Finding the pressure at which TiAl3 (I4/mmm) has a given volume per atom

The task is to find the pressure at which TiAl3 (I4/mmm) has a volume per atom of 15.18 Å³. A deviation of 0.03 Å³ is allowed. Each run is a calculation with LDA, done in GPAW. The allowed settings are 0, 1.5, 3, 4.5 and 6 GPa. We cannot run a calculation at any other setting.

At 4.5 GPa, the first calculation gives 14.65 Å³. We have a value that is too low. It is known that pressure lowers the volume per atom. This points to 3 GPa as the next setting. That run gives 14.81 Å³. Fit a straight line to the last two points. The target falls at about -0.5 GPa. So the next run is at 0 GPa. It gives 15.18 Å³. The target of 15.18 Å³ is reached within the tolerance. The search ends after three runs.